We searched 9 films with (11-20) faces for one with a surface energy of 0.359 J/m², to within 0.030 J/m². Candidates were calculated one after the other with PBEsol in the unnamed plane-wave code.

Earlier calculations give the mean nearest-neighbour distance of every candidate. These values are collected in the table below.

```
candidate          crystal structure    film  mean nearest-neighbour distance (Å)
In2AsP(11-20)                    R3m   6.3 Å                               2.5673
Ga5AsP4(11-20)                   R3m   5.8 Å                               2.3473
Li4CuAuSb2(11-20)                R3m   4.5 Å                               2.5921
KHgAs(11-20)                P6_3/mmc   6.8 Å                               2.7939
In2SbAs(11-20)                   R3m  11.2 Å                               2.6928
ZnInAsTe(11-20)                  R3m   6.4 Å                               2.5158
TiCrCN(11-20)                    R3m   7.4 Å                               1.8951
CdPb3Te4(11-20)                 R-3m  11.2 Å                               2.9737
SrCaCu2P2(11-20)               P-3m1   6.0 Å                               2.4650
```

Among films with (11-20) faces, a larger mean nearest-neighbour distance mostly goes with a lower surface energy, according to earlier results. This guides which candidate to try next.

1. A first calculation for SrCaCu2P2(11-20) gives 1.204 J/m².
2. This is too high, so the next candidate should have a larger mean nearest-neighbour distance. We chose KHgAs(11-20), with a mean nearest-neighbour distance of 2.7939 Å, which gives 0.419 J/m².
3. This is above the target, so we turned to CdPb3Te4(11-20), whose mean nearest-neighbour distance of 2.9737 Å is larger. Its result is 0.378 J/m².

That matches the target of 0.359 J/m², so this is the crystal sought, found after three runs.